For Na3SbSe4 (I-43m), we look for the pressure that gives a band gap of 0.65 eV, to within 0.01 eV. Each run is a PBEsol calculation in VASP 6.6.1. Only the settings 0, 1.5, 3, 4.5 and 6 GPa are open to calculation, and no values in between can be tried.

At 3 GPa, the starting point, the result is 0.70 eV. This is too high, and a single run does not tell us which way to go. A second run at 1.5 GPa gives 0.76 eV. A linear estimate from the last two runs puts the target near 4.2 GPa. The nearest setting we can use is 4.5 GPa, and it gives 0.65 eV. This is within the tolerance, and the search ends here after three runs.

The table below lists all runs described above, in the order in which they were carried out.

```
pressure (GPa)  band gap (eV)
3                        0.70
1.5                      0.76
4.5                      0.65
```